Finding a crystal with a chosen refractive index at 193 nm among crystals that contain fluorine

Here we search among 14 crystals that contain fluorine for a refractive index at 193 nm of 1.248. A result within 0.030 counts as a match. We calculate the candidates one after another with PBEsol in VASP.

Here are the candidates together with their minimum direct gaps, taken from earlier calculations.

| candidate | structure | minimum direct gap (eV) |
|---|---|---|
| CaHF | half-Heusler | 4.9 |
| CsCdF3 | cubic perovskite | 4.3 |
| VTlF8 | Amm2 | 2.0 |
| Sc2In2As3F3 | C2 | 0.2 |
| CaHF | P4/nmm | 2.4 |
| CaF2 | fluorite | 7.5 |
| NbTlF8 | Amm2 | 2.2 |
| TiSnF6 | Fm-3m | 2.5 |
| Sc2In2P3F3 | C2 | 0.4 |
| Sc2In2N3F3 | C2 | 2.0 |
| KCdF3 | cubic perovskite | 4.6 |
| TlSbF8 | Amm2 | 1.6 |
| RbCdF3 | cubic perovskite | 4.6 |
| NaCdF3 | cubic perovskite | 4.4 |

Earlier results for crystals that contain fluorine show that those with a larger minimum direct gap mostly have a higher refractive index at 193 nm as well. We can use this to guide our choice among the candidates.

1. We begin the search with CsCdF3. The result is 1.916.
2. Since the value exceeds the target, the next candidate should have a smaller minimum direct gap. The calculation for Sc2In2P3F3, whose minimum direct gap is 0.4 eV, gives 1.419.
3. The result is above the target. Moving to a smaller minimum direct gap leads to Sc2In2As3F3, whose minimum direct gap is 0.2 eV. The calculation gives 1.258.

That is within the tolerance, which means we have found the crystal we wanted.